### Silicon-doped crystals screened by substitution energy

This search looked for a crystal among 13 silicon-doped crystals whose substitution energy came to 1.197 eV within 0.200 eV, calculating each candidate in turn with PBEsol in VASP.

The change in volume per atom of each candidate was known from earlier calculations and is listed in the table below.

| candidate | crystal structure | defect | change in volume (%) |
|---|---|---|---|
| Al5SbAs4 | R3m | Si-doped, cell of 40 atoms | -0.338 |
| Al2NiCu | P2/m | Si-doped, cell of 32 atoms | -0.694 |
| Hf3Al2WC2 | P3m1 | Si-doped, cell of 32 atoms | 3.449 |
| Al2InAs3 | P3m1 | Si-doped, cell of 24 atoms | -0.217 |
| InAlN2 | R3m | Si-doped, cell of 28 atoms | -3.277 |
| AlBN2 | P3m1 | Si-doped, −2% biaxial strain in the (0001) plane, cell of 32 atoms | 0.085 |
| Ga4AsN3 | P-43m | Si-doped, cell of 32 atoms | -0.889 |
| In2SbAs | R3m | Si-doped, cell of 28 atoms | -2.006 |
| InAlSb2 | P-4m2 | Si-doped, −2.25% biaxial strain in the (001) plane, cell of 32 atoms | 0.748 |
| Sc2GaN3 | P-3m1 | Si-doped, cell of 24 atoms | -2.117 |
| GaInSbAs | R3m | Si-doped, cell of 28 atoms | 0.417 |
| Sc2Sb2Te5Se | Cm | Si-doped, cell of 30 atoms | 6.159 |
| Y2Sc3N5 | Immm | Si-doped, cell of 30 atoms | 4.082 |

Earlier results for silicon-doped crystals had shown that those with a larger change in volume per atom mostly had a higher substitution energy. This guided the choice of candidates. First, Si-doped Ga4AsN3 was calculated, giving -1.035 eV. This was too low, so a crystal with a larger change in volume per atom came next: Si-doped InAlSb2, with 0.748 %. It gave 1.144 eV. With this result, the crystal that had been sought was found after two runs.